Search for a target ionisation energy among films with (100) faces

Which of 12 films with (100) faces has an ionisation energy of 5.68 eV, within 0.10 eV? The ionisation energy is calculated for one candidate at a time with r2SCAN+D3(BJ) in the unnamed code.

The band gap of each candidate, known from earlier calculations, is listed below.

| candidate | crystal structure | film | band gap (eV) |
|---|---|---|---|
| ZnCd2Se2S(100) | I-4m2 | 8.4 Å | 1.94 |
| Ag2SnSeS2(100) | Cmc2_1 | 12.2 Å | 1.21 |
| SnO2(100) | rutile | 9.7 Å | 2.24 |
| LaSbO4(100) | Pbcn | 8.1 Å | 3.14 |
| KLaHf2O6(100) | I-42m | 11.4 Å | 4.30 |
| ZrTiO4(100) | Pmma | 3.9 Å | 3.28 |
| CdSO4(100) | Pmn2_1 | 6.5 Å | 3.66 |
| Sr2HfSnO6(100) | I4/m | 5.6 Å | 3.56 |
| ScZrTaO6(100) | P4_2nm | 4.8 Å | 4.43 |
| SiO2(100) | rutile | 8.4 Å | 5.66 |
| Zn2GeSnAs4(100) | I-4 | 11.5 Å | 0.60 |
| BaBiClO2(100) | Cmcm | 5.8 Å | 3.13 |

Among films with (100) faces, a larger band gap has mostly gone with a higher ionisation energy in earlier results. The choice of candidates follows this rule.

For SnO2(100), the first candidate, the ionisation energy comes out as 8.42 eV. To lower the result, Zn2GeSnAs4(100), with a smaller band gap of 0.60 eV, is calculated next: 5.21 eV. The last two results, joined by a straight line, point to a band gap near 0.84 eV. Among those left, Ag2SnSeS2(100) at 1.21 eV is closest, and it gives 5.60 eV. At 5.60 eV, Ag2SnSeS2(100) meets the target of 5.68 eV in three runs.